The task is to find the biaxial strain in the (0001) plane at which ZnS (P6_3mc) has a volume per atom of 19.01 Å³, within 0.05 Å³, using LDA in SIESTA. Calculations are available only at the following settings: 0, +1.2, +2.4 and +3.6 %.

At +3.6 %, the first run yields 19.96 Å³. It is known that stretching a crystal usually gives it more volume. As the value is too high, the search moves to +2.4 % and obtains 19.65 Å³. The last two runs, joined by a straight line, meet the target at about -0.1 %. The run at 0 %, the nearest available, gives 19.04 Å³. The value falls inside the tolerance around the target, 19.01 Å³, and the search ends.